# Selecting a crystal with a target maximum zone-centre phonon frequency without LO shift from crystals of space group P4_2/mnm

From 9 crystals of space group P4_2/mnm, a crystal with a maximum zone-centre phonon frequency without LO shift of 723.7 cm⁻¹, within 20.0 cm⁻¹, was sought. Each candidate was calculated individually with PET-OMAD-S in UPET. Values of the mean nearest-neighbour distance from earlier calculations are given for all candidates in the table that follows.

| candidate | mean nearest-neighbour distance (Å) |
|---|---|
| TiO2 | 1.94 |
| SnO2 | 2.07 |
| CuO | 1.89 |
| BeO | 1.62 |
| In3Os | 2.66 |
| TiSe2 | 2.47 |
| TiS2 | 2.35 |
| CdF2 | 2.22 |
| WO2 | 1.97 |

Among crystals of space group P4_2/mnm, earlier results showed that the maximum zone-centre phonon frequency without LO shift was mostly lower where the mean nearest-neighbour distance was larger, and candidates were chosen accordingly. For TiS2, the first crystal calculated, the result was 397.7 cm⁻¹. As the last result was too low, the search moved to a smaller mean nearest-neighbour distance and took TiO2 (1.94 Å), giving 779.2 cm⁻¹. A straight line through the last two results placed the target at a mean nearest-neighbour distance of about 2.00 Å. Of the remaining candidates, WO2 came closest (1.97 Å) and gave 736.3 cm⁻¹. This value agreed with the target of 723.7 cm⁻¹ within the tolerance, and the crystal was taken as the one sought.